**Setting the density of InP (zinc blende) by biaxial strain in the (110) plane**

For InP (zinc blende), the biaxial strain in the (110) plane is varied until the density equals 4.73 g/cm³ within 0.01 g/cm³. Each run is an r2SCAN0 calculation in VASP 6.6.1. The accessible settings are limited to -2, -1, 0, +1 and +2 %.

Starting at +2 %, the calculation gives 4.66 g/cm³. Status: too low. Because stretching a crystal usually lowers its density, the search moves to +1 %, which yields 4.73 g/cm³. This satisfies the tolerance, so no further runs are needed. Total: two runs.